Selection of a crystal by band gap from crystals that contain nitrogen

The aim was to find which of 9 crystals that contain nitrogen had a band gap of 0.88 eV, within 0.08 eV. The band gap was calculated with HSEsol in the unnamed code, one candidate at a time. Structural relaxation had been carried out earlier with a different method, PBEsol.

The mean atomic mass was already known for every candidate, as listed below.

| candidate | structure | mean atomic mass (u) |
|---|---|---|
| Sc4AlGaIn4N10 | Pm | 43.8 |
| InN | wurtzite | 64.4 |
| YN | rock salt | 51.5 |
| InAlN2 | P3m1 | 42.5 |
| CaPCN | R3m | 24.3 |
| Al2GaIn3N6 | P31m | 46.0 |
| Si2Ge3SnN8 | C2 | 36.1 |
| NbN | I4_1md | 53.5 |
| Zr3Ge3N8 | Imm2 | 43.1 |

Among crystals that contain nitrogen, a higher mean atomic mass had mostly gone with a smaller band gap in earlier results, and the candidates were chosen accordingly.

The first candidate, InAlN2, gave a band gap of 2.05 eV.

The result exceeded the target, and NbN, whose mean atomic mass was 53.5 u, was chosen for its higher mean atomic mass. It gave 0.88 eV.

With this result, the crystal that had been sought was found after two runs.